Finding the thickness of a film with (010) faces that gives TiMo2 (Fmmm) the wanted density of states near the Fermi level

For TiMo2 (Fmmm), I searched for the thickness of a film with (010) faces that gives a density of states near the Fermi level of 1.109 states/eV per atom, within 0.010 states/eV per atom. The runs used LDA in CP2K. The structures were not relaxed with the method used here. That step was done with PBE. At the moment the only settings I can compute are 4.6, 6.9, 9.1 and 11.4 Å.

The first run, at 4.6 Å, gives 1.562 states/eV per atom.

Since the first run already used a setting at the end of the range, there was nowhere to go but back. Its value had been too high. I moved to 9.1 Å. That run gives 1.106 states/eV per atom. That is close enough to the target of 1.109 states/eV per atom, and I stopped there.